Which of the crystals that contain gallium has the wanted Young's modulus

The question is which of 16 crystals that contain gallium has a Young's modulus of 57.26 GPa, within 7.00 GPa. I calculate the Young's modulus with PET-OMAD-S in UPET, one candidate at a time. Here is the formation energy for each candidate, as known from earlier calculations.

```
candidate         structure  formation energy (eV/atom)
Al3Ga2SbAs2P2            Cm                       -0.35
Ga2Pd          antifluorite                       -0.46
Al3Ga3Sb5As            P3m1                       -0.14
LiAlGa             P6_3/mmc                       -0.18
Al3Ga3InN7               Cm                       -0.87
GaIn2N3                P3m1                       -0.15
Ga3In4BSb8             P3m1                        0.05
AlGaS3                 C2/m                       -0.88
Ga2BP3                I-4m2                       -0.24
Ga4SbAs2P             I-42m                       -0.27
Ga3Sb2As               P3m1                       -0.16
GaInAsP                Pmm2                       -0.25
Al3Ga5As5P3            P3m1                       -0.38
Al2Ga2InAs4P             Cm                       -0.34
Al3Ga2Sb3As2             Cm                       -0.20
ScAl2GaN4              P2/m                       -1.21
```

For crystals that contain gallium, earlier results show the Young's modulus mostly falling as the formation energy rises. I use this to pick the next candidate. I start with Al3Ga3InN7, which gives 237.52 GPa. Too high, so I move to a higher formation energy. Ga3Sb2As has -0.16 eV/atom and comes out at 74.16 GPa. Going by a straight line through the last two results, the target lies near a formation energy of -0.09 eV/atom. The closest remaining candidate is Al3Ga3Sb5As, at -0.14 eV/atom, which gives 70.66 GPa. That is too high, so I take a crystal with a higher formation energy next: Ga3In4BSb8, whose formation energy is 0.05 eV/atom. It gives 55.52 GPa. That is within the tolerance, so this is the crystal the search was for.